Among 10 crystals of space group R3m that contain phosphorus, one with a minimum direct gap of 0.532 eV is sought. The tolerance is 0.040 eV. Candidates are calculated one after the other with LDA in GPAW. The geometries were not relaxed in these runs. They had been relaxed with PBE+D3(BJ) before. The mean atomic mass of every candidate is already known. It is listed below.

```
candidate  mean atomic mass (u)
LiPNF                        18
Zn2PI                        72
LiInPCl                      47
SnPbAsP                     108
SiPbAsP                      85
SnPbP2                       97
In2PBr                       85
In2PCl                       74
In2PI                        97
GePbAsP                      96
```

The candidates are crystals of space group R3m that contain phosphorus. For such crystals of space group R3m that contain phosphorus, earlier results link a higher mean atomic mass with a smaller minimum direct gap in most cases. The choice relies on this link.

A first calculation for LiPNF gives 2.050 eV.

The result is too high. Next comes SnPbP2, with a higher mean atomic mass of 97 u. Its value is 0.558 eV.

That is the crystal looked for. No further candidates are needed.